Candidates come from a set of 13 crystals of space group I-4, and PBE calculations in VASP 6.6.1 give the band gap of each in turn until one reaches 2.57 eV, within 0.10 eV. From earlier calculations, the formation energy of every candidate is already known:

| candidate | formation energy (eV/atom) |
|---|---|
| LuV2BiO8 | −2.4918 |
| LuYV2O8 | −3.0206 |
| Cu2GePbSe4 | −0.2255 |
| Al4GaP5 | −0.5880 |
| NaGe2BiP4 | 0.0160 |
| GeSn5N8 | 0.3100 |
| SrZrTiPbO6 | −2.8121 |
| Ti2VAlO8 | −2.6725 |
| HfGe2SnO8 | −2.0600 |
| Li2CdSiTe4 | −0.5304 |
| VZn2InAs4 | −0.0715 |
| AlGaCu2S4 | −0.6966 |
| BaNiSnTe4 | −0.5088 |

Earlier results for crystals of space group I-4 show that those with a higher formation energy mostly have a smaller band gap. This guides the choice of the next candidate.

1. First, we calculate Li2CdSiTe4 and obtain 1.66 eV.
2. To bring the result up toward the target, we choose a lower formation energy: HfGe2SnO8 with −2.0600 eV/atom, giving 2.10 eV.
3. The result lies below the target. We move to a lower formation energy and take Ti2VAlO8 (−2.6725 eV/atom), which yields 1.50 eV.
4. With Ti2VAlO8, the result moves the wrong way despite the rule of thumb. Other factors besides the formation energy matter, and the search goes on. Since the value is too low, the next choice is LuYV2O8, with a lower formation energy of −3.0206 eV/atom. The calculation returns 2.57 eV.

This result meets the target: LuYV2O8 gives 2.57 eV, found after four runs.